## Screening of crystals that contain indium by minimum direct gap

Among 9 crystals that contain indium, the aim is to find one whose minimum direct gap equals 4.54 eV to within 0.10 eV. Candidates are calculated one after another with mBJ in VASP 6.6.1. Structural relaxation preceded these calculations and was performed with PBEsol.

The candidates and their known mean atomic mass are listed in the table below.

```
candidate          mean atomic mass (u)
Sc2GaInO6 (P-6m2)                 37.04
YAl2InN4 (P2/m)                   39.21
GaIn3N4 (P3m1)                    58.78
AlGa4InN6 (Cm)                    42.06
In2Cd3O6 (R3m)                    60.26
Ga2InSb3 (R3)                    103.26
MgZnIn4O8 (F-43m)                 48.35
InTl2I3 (Cmmm)                   150.71
AlIn3As4 (P-43m)                  83.89
```

Among crystals that contain indium, a higher mean atomic mass mostly goes with a smaller value of minimum direct gap, according to earlier results. The search makes use of this. For AlGa4InN6, the first candidate, the calculation gives 2.54 eV. The result lies below the target. The search therefore moves to Sc2GaInO6, whose mean atomic mass is lower at 37.04 u, and obtains 4.52 eV. This is the crystal that was looked for, and the search ends.